**Finding a crystal with a given ionisation energy among films that contain aluminium**

The question is which of 12 films that contain aluminium reaches an ionisation energy of 5.159 eV, to within 0.040 eV. Each candidate is calculated separately with PBEsol, using the unnamed code.

The table below lists the band gap for each candidate. These values come from earlier calculations.

| candidate | crystal structure | film | band gap (eV) |
|---|---|---|---|
| AlGa4P5(11-20) | R3m | 3.9 Å | 1.840 |
| Al2In2PN3(010) | Cm | 7.0 Å | 1.068 |
| Al3InN4(11-20) | P3m1 | 4.8 Å | 1.142 |
| Al2InAs2P(100) | I-4m2 | 10.1 Å | 0.598 |
| AlGa3P2N2(010) | Cm | 3.5 Å | 2.450 |
| Al4SbP3(11-20) | R3m | 9.9 Å | 0.282 |
| Al2GaIn2As5(11-20) | R3m | 8.3 Å | 1.062 |
| NbAlO4(010) | Pnc2 | 9.2 Å | 2.852 |
| Al2GaInSbAs3(010) | Cm | 6.2 Å | 0.192 |
| Al2SbP(11-20) | R3m | 18.5 Å | 0.298 |
| Al5GaN6(10-10) | P31m | 4.7 Å | 1.957 |
| AlGaInSb2P(110) | C222_1 | 17.2 Å | 0.755 |

Earlier results for films that contain aluminium show that those with a larger band gap mostly have a higher ionisation energy. This rule guides the choice of the next candidate. Starting with Al2GaInSbAs3(010), we obtain 5.057 eV. The value is short of the target, so a crystal with a larger band gap comes next. For Al2SbP(11-20), with 0.298 eV, the result is 4.736 eV. The result for Al2SbP(11-20) moved away from the target, against the rule of thumb. So the band gap does not decide everything. The search continues. To raise the result, we choose a larger band gap. The candidate AlGaInSb2P(110) (0.755 eV) gives 4.486 eV. Here the rule of thumb fails. The result for AlGaInSb2P(110) moved away from the target, so the band gap is not the whole story. We keep searching. To raise the result, we choose a larger band gap. The candidate AlGa4P5(11-20) (1.840 eV) gives 5.681 eV. Linear estimate from the last two results: band gap about 1.366 eV. The nearest remaining candidate, Al3InN4(11-20) at 1.142 eV, gives 5.283 eV. From the last two results, a straight line points to a band gap near 0.925 eV. Al2GaIn2As5(11-20) is nearest among those left, with 1.062 eV, and gives 5.135 eV. No further crystals need to be checked, because this result is within the tolerance. This crystal is the one that was looked for.